HSE06 calculations in the unnamed code, done one candidate at a time, are used to find which of 9 crystals of space group R3 has a band gap within 0.2 eV of 1.1 eV.

For each candidate, the volume per atom is available from earlier calculations:

```
candidate    volume per atom (Å³)
Nb3V3CoRh                  14.544
Mg2HfTiO6                  10.814
YIn3O6                     13.130
Zn4Si3GeO12                 8.632
Mg2SiGeSe6                 21.694
LiTa2AgO6                  11.585
HfTiZn2O6                  10.858
LiTaNbAgO6                 11.578
Mg2HfGeSe6                 23.392
```

Earlier results for crystals of space group R3 show that those with a larger volume per atom mostly have a smaller band gap, and we use this to guide the choice. The first candidate is Mg2HfTiO6, and its band gap comes out as 5.6 eV. The result lies above the target, so we pick Mg2SiGeSe6, whose volume per atom of 21.694 Å³ is larger. Its result is 1.1 eV. With this result inside the tolerance, the search stops here, after two runs.